The question here is at which pressure the lattice parameter a of TaNbP2 (Cm) reaches 11.71 Å, within 0.02 Å. We answer it with PET-MAD-S 1.6 calculations in UPET. The choice is limited to 0, 3, 6 and 12 GPa. Runs at other settings are not possible.

The first run, at 0 GPa, gives 11.87 Å. The result so far is too high, and pressure usually shortens the lattice parameters. On that basis the search continues with 6 GPa, which returns 11.70 Å. Since this is within the tolerance, we stop here.